Which biaxial strain in the (001) plane gives BaPd2AsP (P4/mmm) a volume per atom of 21.189 Å³, within 0.030 Å³? Each run is a PBEsol calculation in VASP 6.6.1. Only the settings 0, +1, +2 and +3 % are open for runs.

The first run, at +3 %, gives 21.429 Å³. So far the result is too high. Because stretching a crystal usually gives it more volume, the search moves to +1 %. The result there is 20.975 Å³. Drawing a straight line through the last two results gives about +1.9 %. +2 % is the nearest setting and yields 21.180 Å³. That is near enough to 21.189 Å³, so the search ends after three runs.

The full set of runs follows, in order of execution.

```json
[
  {"strain (%)": 3, "volume per atom (Å³)": 21.429},
  {"strain (%)": 1, "volume per atom (Å³)": 20.975},
  {"strain (%)": 2, "volume per atom (Å³)": 21.180}
]
```